Using VASP 6.6.1 with PBEsol, we change the biaxial strain in the (010) plane for SiCO4 (P2) until its band gap lies within 0.009 eV of 6.543 eV. Runs can be done only at -3.6, -2.4, -1.2 and 0 %.

A first calculation at 0 % yields 6.430 eV.

The first run used an end setting of the range and its result was too low, so only settings on one side remain. The next is −1.2 %, which gives 6.548 eV.

That meets the target 6.543 eV within the tolerance. Search complete after two runs.